Which of the crystals that contain bismuth has the effective hole mass we want

Which of 15 crystals that contain bismuth has an effective hole mass of 1.437 mₑ, within 0.070 mₑ? To find out, we run PBEsol calculations in VASP, one candidate per run. We can write down the minimum direct gap for each candidate, since earlier calculations already give it:

| candidate | structure | minimum direct gap (eV) |
|---|---|---|
| LiHf2BiO6 | R3 | 3.12 |
| LuIn2BiO6 | P-3m1 | 1.90 |
| V2GaBiO8 | P-1 | 1.72 |
| Ca3BiN | Pm-3m | 0.31 |
| Cs2AgBiF6 | Fm-3m | 3.31 |
| GaInBi2O6 | R3 | 1.63 |
| LiCu4BiO4 | C2 | 1.01 |
| SrYbMg4Bi4 | C2/m | 0.44 |
| LaIn2BiO6 | P-3m1 | 2.41 |
| Li3Bi | Fm-3m | 1.11 |
| ScAlBi2O6 | R-3 | 2.62 |
| Bi4BrNO4 | C2/m | 0.49 |
| Al3BiAs2 | Imm2 | 0.60 |
| K4AgAuBi2 | C2/m | 1.12 |
| ZrWBi2O8 | C2 | 2.12 |

We can lean on earlier results here. For crystals that contain bismuth, a larger minimum direct gap mostly comes with a larger effective hole mass. We start with GaInBi2O6, whose effective hole mass comes out as 1.289 mₑ. The result lies below the target. The next candidate therefore has a larger minimum direct gap, namely V2GaBiO8 at 1.72 eV, and gives 1.480 mₑ. The crystal V2GaBiO8 meets the target with 1.480 mₑ, after two runs.